Solution: choosing the biaxial strain in the (0001) plane that gives TaWTe4 (P-6m2) its wanted density

The task is to find the biaxial strain in the (0001) plane at which TaWTe4 (P-6m2) has a density of 9.68 g/cm³, within 0.02 g/cm³. The runs use rev-vdW-DF2 in VASP 6.6.1. Results can be obtained for -3, -2, -1 and 0 %, and for no other settings.

Starting at -2 %, the result is 9.53 g/cm³. Next step: -3 %, chosen because the value is too low and stretching a crystal usually lowers its density. This run gives 9.68 g/cm³. This is within the tolerance, so the search ends here.